**Matching a prescribed surface energy within a set of films that contain magnesium**

The question is which of 11 films that contain magnesium has a surface energy of 0.335 J/m², within 0.040 J/m². I calculate the surface energy for one candidate at a time with PBE in VASP.

Known values of the mean nearest-neighbour distance, from earlier calculations, for each candidate:

| candidate | crystal structure | film | mean nearest-neighbour distance (Å) |
|---|---|---|---|
| MgSnP2(110) | I-42d | 4.2 Å | 2.4460 |
| Mg5ZnO6(10-10) | P31m | 5.0 Å | 1.9328 |
| Mg3Bi2(11-20) | P-3m1 | 4.7 Å | 2.9156 |
| MgF2(001) | rutile | 10.8 Å | 1.9529 |
| Mg3Au(0001) | P-3c1 | 4.3 Å | 2.7493 |
| MgSnAs2(110) | I-42d | 8.7 Å | 2.6060 |
| Ca2MgPdPt(100) | Imm2 | 6.5 Å | 2.7575 |
| MgSiO3(001) | C2/m | 22.2 Å | 1.7079 |
| Mg3Zn2O5(110) | I4/mmm | 8.6 Å | 2.1188 |
| MgTa2O6(001) | P4_2/mnm | 18.5 Å | 1.9510 |
| Mg4SiGe(11-20) | R-3m | 9.0 Å | 2.7148 |

Guide for the search: among films that contain magnesium, earlier results show that a larger mean nearest-neighbour distance mostly comes with a lower surface energy.

I begin with MgSnAs2(110) and obtain a surface energy of 0.539 J/m².

With the result above the target, I go to a larger mean nearest-neighbour distance and calculate Mg3Au(0001) (2.7493 Å). It gives 0.774 J/m².

For Mg3Au(0001), the value went the wrong way, contrary to the rule of thumb, so the mean nearest-neighbour distance does not decide everything. I go on. Since the result exceeds the target, I choose Mg3Bi2(11-20), with a larger mean nearest-neighbour distance of 2.9156 Å. It yields 0.339 J/m².

The result is close enough to 0.335 J/m², so this crystal is my answer.